## Selection from films that contain carbon by minimum direct gap

Using VASP with r2SCAN, the minimum direct gap was computed candidate by candidate to find which of 13 films that contain carbon comes to 2.3 eV within 0.1 eV. For reference, the table below lists the mean nearest-neighbour distance of all candidates, taken from earlier calculations.

```
candidate        crystal structure    film  mean nearest-neighbour distance (Å)
TiSi3C4(11-20)                P3m1   6.3 Å                                 1.83
KSeCN(010)                    Pbcm  16.7 Å                                 1.77
Ag2CO3(001)                 P2_1/m   4.9 Å                                 1.56
HfSiC2(11-20)                 P3m1   6.7 Å                                 1.90
LiBC(11-20)               P6_3/mmc   4.1 Å                                 1.69
Si4C(11-20)                    R3m   3.5 Å                                 2.02
GePb2C(11-20)                  R3m   4.0 Å                                 2.34
MgCd2C3N6(010)                C2/m   5.2 Å                                 1.46
Rb2PtC2(11-20)               P-3m1   8.2 Å                                 2.09
Ba2Li2CS(11-20)              P-6m2   6.2 Å                                 2.34
Si2GeSnC2(010)                  Cm   3.4 Å                                 1.92
TiSiC2(11-20)                 P3m1   4.9 Å                                 1.87
CdSiTeC(11-20)                 R3m   5.8 Å                                 2.06
```

For films that contain carbon, earlier results indicate that the minimum direct gap is mostly smaller where the mean nearest-neighbour distance is larger. This relation was used to choose candidates.

For TiSiC2(11-20), the first candidate, the result is 0.7 eV. Since the value is below the target, the next choice is MgCd2C3N6(010), whose mean nearest-neighbour distance is smaller at 1.46 Å. The result is 2.6 eV. A linear estimate from the last two results places the target near a mean nearest-neighbour distance of 1.52 Å, so Ag2CO3(001), at 1.56 Å the closest among those left, is calculated next. It yields 2.2 eV. Hence this crystal is the one being looked for, and no further candidates need to be examined.